For PtSe2 (single layer), which strain along the line at right angles to a shortest lattice vector under uniaxial stress brings the mean nearest-neighbour distance to 2.5309 Å? We accept a result within 0.0003 Å. Calculations are done with PET-OMat-S, using UPET. The setting is limited to a fixed set. It can take -2.4, -1.2, 0, +1.2 and +2.4 %, and nothing in between.

The first run is at 0 %. It gives 2.5293 Å. The current result is too low. We know that stretching a crystal usually moves its atoms apart. So we move to +2.4 %. The result there is 2.5310 Å. That is close enough to 2.5309 Å. We stop here. Between the runs, an interpolation puts exactly 2.5309 Å at about +2.26 %.